The target is a Fermi velocity of 7.86 ×10⁵ m/s for S (Pbam), within 0.03 ×10⁵ m/s. To find the strain along [001] under uniaxial stress that gives it, runs with r2SCAN+rVV10 in VASP were made. Structural relaxation preceded the calculations and was done with PBE+D3(BJ). Only the following settings are available for the runs: -1, 0, +1 and +2 %.

With the first setting, +2 %, the value is 7.51 ×10⁵ m/s. A value that is too low, from a first run at an extreme setting, leaves settings on one side only. Next in line was +1 %, which gave 7.68 ×10⁵ m/s. From a linear estimate through the last two runs, the target lies at about -0.1 %. The closest setting, 0 %, gives 7.79 ×10⁵ m/s. A straight line through the last two runs reaches the target at about -0.6 %. The nearest available setting is -1 %, which gives 7.96 ×10⁵ m/s. Here no available setting meets the tolerance. The target of 7.86 ×10⁵ m/s falls between the results for the adjacent settings -1 % and 0 %. The closest result is 7.79 ×10⁵ m/s, from 0 %. On a straight line between the two, the target would lie at about -0.4 %.

The table below gives every run in the order of execution.

<table>
<tr><th>strain (%)</th><th>mean Fermi velocity (×10⁵ m/s)</th></tr>
<tr><td>2</td><td>7.51</td></tr>
<tr><td>1</td><td>7.68</td></tr>
<tr><td>0</td><td>7.79</td></tr>
<tr><td>-1</td><td>7.96</td></tr>
</table>